### Finding the strain along [001] under uniaxial stress that gives Ga3SbAsP (Imm2) a target mean nearest-neighbour distance

The question is which strain along [001] under uniaxial stress gives Ga3SbAsP (Imm2) a mean nearest-neighbour distance of 2.470 Å, within 0.001 Å. Runs at several settings with PET-MAD-S 1.6 in UPET 0.3.1 answer it. For reference, the available settings are -1.2, 0, +1.2 and +2.4 %, and no others.

The search starts at -1.2 %, with a result of 2.460 Å. It is known that stretching a crystal usually moves its atoms apart. With the current value too low, the next setting to try is +1.2 %, which yields 2.467 Å. From the last two runs, a linear estimate gives roughly +2.2 %. The next run is at +2.4 %, the nearest available setting, with a result of 2.471 Å. That is close enough to the target of 2.470 Å, and the search stops here.